In this part we want to find the strain along [001] under uniaxial stress at which the mean nearest-neighbour distance of YIr2Si2 (P4/nmm) reaches 2.5195 Å, within 0.0010 Å. To answer this we ran calculations with PBEsol in VASP 6.6.1. The runs were limited to -2.4, -1.2, 0, +1.2 and +2.4 %, so no other settings were available to us.

The run at 0 % comes out at 2.5263 Å. Since stretching a crystal usually moves its atoms apart and our value was too high, it made sense to try -2.4 % next. That run gave 2.5118 Å.

From a straight line through the last two runs we expect the target at about -1.1 %. The nearest setting is -1.2 %, giving 2.5196 Å. We stopped here, since this result is within the tolerance. In total the search took three runs.